Adjusting the biaxial strain in the (100) plane to reach a set minimum direct gap in Cd2HgF6 (Immm)

We sought the biaxial strain in the (100) plane at which the minimum direct gap of Cd2HgF6 (Immm) reaches 1.73 eV to within 0.01 eV, using LDA calculations in Quantum ESPRESSO. Runs are available at -2, -1, 0, +1 and +2 % and at no other settings.

The search started at −2 %, where the value obtained was 1.84 eV.

An extreme setting was used for the first run, and its value exceeded the target. The remaining candidates therefore all lay to one side of it. Moving to −1 % gave 1.79 eV.

From a linear estimate through the last two runs, the target should be reached at roughly +0.2 %. At 0 %, the closest accessible setting, the value was 1.74 eV.

With this value inside the tolerance, the search was concluded.